## Screening films with (110) faces by electron affinity

The question now is which of 13 films with (110) faces has an electron affinity of 3.196 eV, to within 0.100 eV. I calculate the electron affinity with HSE06 in VASP, one candidate at a time. Before these calculations, the structures had been relaxed with another method, namely PBEsol.

The table below lists the band gap of every candidate, taken from earlier calculations.

<table>
<tr><th>candidate</th><th>crystal structure</th><th>film</th><th>band gap (eV)</th></tr>
<tr><td>MoSnO4(110)</td><td>I4_1md</td><td>4.7 Å</td><td>3.8</td></tr>
<tr><td>InAs(110)</td><td>–</td><td>11 Å, As at the surface</td><td>1.3</td></tr>
<tr><td>MgO(110)</td><td>rock salt</td><td>22.3 Å</td><td>3.6</td></tr>
<tr><td>Zn2SeS(110)</td><td>–</td><td>8 Å, S at the surface</td><td>3.1</td></tr>
<tr><td>CaHF(110)</td><td>half-Heusler</td><td>11.5 Å</td><td>4.8</td></tr>
<tr><td>GeSn(110)</td><td>zinc blende</td><td>4.3 Å, H-capped</td><td>2.3</td></tr>
<tr><td>SiGeO4(110)</td><td>I4_1md</td><td>4.3 Å</td><td>5.0</td></tr>
<tr><td>TiSnS4(110)</td><td>Imma</td><td>10.0 Å</td><td>1.7</td></tr>
<tr><td>CdSnAs2(110)</td><td>I-42d</td><td>4.3 Å</td><td>1.7</td></tr>
<tr><td>Lu2Si2O7(110)</td><td>C2/m</td><td>15.9 Å</td><td>5.8</td></tr>
<tr><td>BeSe(110)</td><td>zinc blende</td><td>3.6 Å</td><td>4.4</td></tr>
<tr><td>CdO(110)</td><td>zinc blende</td><td>7.2 Å</td><td>1.8</td></tr>
<tr><td>AlN(110)</td><td>rock salt</td><td>8.6 Å</td><td>2.2</td></tr>
</table>

For films with (110) faces, I know from earlier results that the electron affinity mostly falls as the band gap rises. Where I need a smaller electron affinity, I pick a candidate whose band gap is larger.

I start with Lu2Si2O7(110), whose electron affinity comes out at 2.042 eV. The value falls short, so I look for a smaller band gap and pick BeSe(110), at 4.4 eV. Its result is 2.528 eV. Drawing a straight line through the two latest points, I expect the target at a band gap of about 2.5 eV. I take GeSn(110), at 2.3 eV, the nearest one left, and obtain 3.024 eV. Since the value lies below the target, I choose a crystal with a smaller band gap. This is AlN(110) (2.2 eV), which gives 3.172 eV. That is within the tolerance, so this is the crystal I was looking for.